Among 9 crystals of space group Immm, one with a band gap of 1.380 eV is sought, within 0.100 eV. The band gap comes from rSCAN runs in VASP 6.6.1, one candidate after the other. The crystal structures were relaxed beforehand with r2SCAN.

Candidates with their known mean atomic mass:

```
candidate  mean atomic mass (u)
VPd2                      87.93
Mg5Zn2S7                  34.05
Sc3In2N5                  43.45
CuAu3Sn2                 148.65
NiCu2                     61.93
Co4NiSi10                 38.35
Al3In2N5                  38.06
Mg5Zn2Se7                 57.51
Mg5Zn2O7                  26.02
```

The choice is guided by earlier results for crystals of space group Immm: where the mean atomic mass is higher, the band gap is mostly smaller.

1. Starting with Co4NiSi10 gives 0.000 eV.
2. The last result is too low. A lower mean atomic mass points to Mg5Zn2S7 (34.05 u), which gives 1.338 eV.

This crystal meets the target of 1.380 eV, and the search ends after two runs.